At which biaxial strain in the (001) plane does ZnCd3S4 (P-43m) have a volume per atom of 23.672 Å³, to within 0.030 Å³? We address this with Stillinger-Weber calculations in LAMMPS 22 Jul 2025. The set of possible settings was limited to -1, -0.5, 0, +0.5 and +1 %.

The starting point is 0 %. It gives 23.539 Å³.

The value obtained so far is too low. Since stretching a crystal usually gives it more volume, the search moves to +0.5 %. This run gives 23.684 Å³. This is close enough to the target value of 23.672 Å³. The search therefore ends.